The question here is which strain along [100] under uniaxial stress gives W3MoC4 (Amm2) a density of 13.686 g/cm³, within 0.009 g/cm³, and we settled it with PBE calculations in CP2K. The available runs are restricted to 0, +0.75, +1.5 and +2.25 %, and intermediate settings were not computed.

At 0 %, the starting point, the result is 13.860 g/cm³. The value so far is too high, and since stretching a crystal usually lowers its density, the next run moved to +0.75 %, which gave 13.800 g/cm³. A linear estimate from the last two runs points to about +2.18 %. We used +2.25 %, as near to this as possible, and found 13.681 g/cm³. That is close enough to the target, 13.686 g/cm³, and the search stops here after three runs.